### Setting biaxial strain in the (001) plane to reach a given volume per atom in ZrHf2TiO8 (C222)

The biaxial strain in the (001) plane giving ZrHf2TiO8 (C222) a volume per atom of 13.27 Å³ (within 0.02 Å³) is sought. Each run uses PET-OMAD-S in UPET. Runs are available only at 0, +1.2, +2.4 and +3.6 %.

The first calculation, at +1.2 %, gives 13.39 Å³.

Value so far is too high. Since stretching a crystal usually gives it more volume, the next setting is 0 %, which gives 13.27 Å³. That meets the tolerance. No further runs needed.